Question: which of the 10 crystals that contain tin has a maximum zone-centre phonon frequency without LO shift of 384 cm⁻¹, within 20 cm⁻¹? The maximum zone-centre phonon frequency without LO shift is calculated with PET-MAD-S 1.6 in UPET 0.3.1, one candidate at a time.

Earlier calculations give the following values of volume per atom for the candidates.

| candidate | structure | volume per atom (Å³) |
|---|---|---|
| SiGe4Sn | P3m1 | 24.4 |
| SnPbBr2F2 | P4mm | 22.0 |
| Ba3ZrSn2O9 | P-3m1 | 14.4 |
| TaSnS2 | P6_3/mmc | 21.1 |
| GeSn3Pb2 | Imm2 | 35.4 |
| LiCu3Sn2 | P-3m1 | 17.9 |
| Ge2Sn4Te3Se3 | P2/m | 28.2 |
| Sn5PbS6 | C2/m | 25.1 |
| WSnO5 | Cm | 12.8 |
| GaGeSn2 | Cm | 23.0 |

In earlier results for crystals that contain tin, the maximum zone-centre phonon frequency without LO shift is mostly lower where the volume per atom is larger. This is used to select among the candidates.

1. First, Sn5PbS6. Result: 221 cm⁻¹.
2. The result falls short of the target. Next: TaSnS2, whose volume per atom is smaller (21.1 Å³). Result: 385 cm⁻¹.

The target is 384 cm⁻¹, and this crystal meets it. Total: two runs.